Candidates are 11 point defects in crystals that contain niobium. Want defect formation energy at 5.465 eV, within 0.200 eV. PET-OMat-S in UPET, one at a time.

Maximum shift of a host atom of the candidates, from earlier calculations:

```
candidate   crystal structure                                                                  defect  max. shift of a host atom (Å)
Ta5NbN6                    Pm                       Nb-on-Ta antisite (site 4 of 5), cell of 24 atoms                           0.02
TaNbVN3                  Amm2                                             V vacancy, cell of 29 atoms                           0.15
NbWSeS3                     –                                      W vacancy, sheet, cell of 35 atoms                           0.28
TaNbO5                   Pmm2                                        H interstitial, cell of 29 atoms                           0.06
Nb2AsP                   Imm2                                            As vacancy, cell of 35 atoms                           0.05
Hf3TaNb2N6               P3m1                              Nb vacancy (site 2 of 2), cell of 47 atoms                           0.09
TaNbCo6                 P-6m2                              Co vacancy (site 1 of 2), cell of 23 atoms                           0.08
TiNbAl6                  C2/m              Al vacancy (next to 8 Al, 3 Nb and 1 Ti), cell of 23 atoms                           0.11
Nb3Al                   Pm-3n                                            Al vacancy, cell of 31 atoms                           0.03
TaNb2CN2                P-6m2  Nb vacancy, +1.5% biaxial strain in the (0001) plane, cell of 23 atoms                           0.14
K2NbSbO6                 Pmm2                                      K-on-Sb antisite, cell of 40 atoms                           1.47
```

Earlier results on point defects in crystals that contain niobium: maximum shift of a host atom and defect formation energy mostly rise together. A larger maximum shift of a host atom usually means a higher defect formation energy. This guides which candidate to try.

1. Started with the Nb vacancy in Hf3TaNb2N6. Got 1.317 eV.
2. This is below the target, so a crystal with a larger maximum shift of a host atom is next: the K-on-Sb antisite in K2NbSbO6, with 1.47 Å. It gives 6.789 eV.
3. Too high. Next comes the W vacancy in NbWSeS3, whose maximum shift of a host atom is smaller at 0.28 Å. Its result is 5.400 eV.

That matches the target of 5.465 eV. This is the crystal we looked for.